## The share of Hf replaced by Sn at which HfS2 (single layer) attains a given mean nearest-neighbour distance

The share of Hf replaced by Sn is sought at which HfS2 (single layer) has a mean nearest-neighbour distance of 2.5727 Å, within 0.0010 Å, using calculations with PET-MAD-S 1.6+D3(BJ) in UPET 0.3.1. Calculations are available only at 0, 25, 50, 75 and 100 %.

Starting at 25 %, the result is 2.5502 Å. With the value too low and only one run so far, a second run at 75 % is needed. It yields 2.5667 Å. A straight line through the last two runs reaches the target at about 93 %. The nearest available setting, 100 %, gives 2.5722 Å. The result meets the target of 2.5727 Å within the tolerance, so the search stops here.